## Si3Ge3N8 (C2): choice of biaxial strain in the (010) plane for a target minimum direct gap

This entry looks for the biaxial strain in the (010) plane at which Si3Ge3N8 (C2) has a minimum direct gap of 2.97 eV, within 0.02 eV. The runs use PBEsol in SIESTA 5.4.2. Calculations can be run at -2, -1, 0, +1 and +2 % and at no other settings.

At 0 %, the first result is 3.08 eV. This is too high. One run does not show which way to go, so a second run is made at +2 %. It gives 2.86 eV. The last two points, joined by a straight line, meet the target at about +1.0 %. The closest setting on offer is +1 %. There the value is 2.98 eV. The result meets the target within the tolerance. No further runs are needed.